Selecting one of the crystals that contain phosphorus by its minimum direct gap

The aim was to find, among 11 crystals that contain phosphorus, a crystal whose minimum direct gap is 0.86 eV to within 0.03 eV. Each candidate was calculated separately using rev-vdW-DF2 in Quantum ESPRESSO.

The table below gives the formation energy of the candidates, taken from earlier calculations.

| candidate | structure | formation energy (eV/atom) |
|---|---|---|
| PCl2 | P-1 | -0.6964 |
| Al2PCl | P3m1 | -0.3579 |
| AlB3P2N2 | P3m1 | -0.1216 |
| Ga2PI | R3m | -0.2353 |
| CdSnP2S6 | R-3 | -0.4532 |
| SiPbP2 | R3m | 0.0676 |
| BP | P6_3/mmc | -0.0187 |
| Sn2PF | Pmn2_1 | -0.8305 |
| BP | P-6m2 | -0.0148 |
| GaBP2 | P-6m2 | 0.4713 |
| P2Te2Se | R-3m | 0.0927 |

For crystals that contain phosphorus, previous results indicate that the formation energy and the minimum direct gap tend to move in opposite directions: where the formation energy is higher, the minimum direct gap is mostly smaller. This informs the order of candidates.

The calculation for CdSnP2S6, the first candidate, gives 1.40 eV.

The value is too high. Moving to a higher formation energy, the next candidate was BP (P6_3/mmc), with -0.0187 eV/atom, and it gave 0.84 eV.

This crystal is therefore the one that was sought.